**Finding the biaxial strain in the (100) plane that gives NaLi3H4 (Pmmm) a prescribed strain normal to the plane**

For NaLi3H4 (Pmmm), the strain normal to the plane depends on the biaxial strain in the (100) plane. The aim is to find the setting that gives 0.32 % within a tolerance of 0.03 %, and PBEsol calculations in SIESTA 5.4.2 are used for this. It is assumed that runs are possible at -1.5, -0.75, +0.75 and +1.5 % and at no other settings.

At +0.75 %, the calculation yields −0.13 %. The next setting is fixed by the observation that a crystal that is stretched in a plane usually gets thinner across it. As the present value is too low, the run is made at −0.75 %. It gives 0.15 %. A straight-line estimate from the last two runs gives approximately −1.66 %. The nearest possible setting, −1.5 %, is taken, and a value of 0.33 % results. Since this lies within the tolerance, no further run is needed.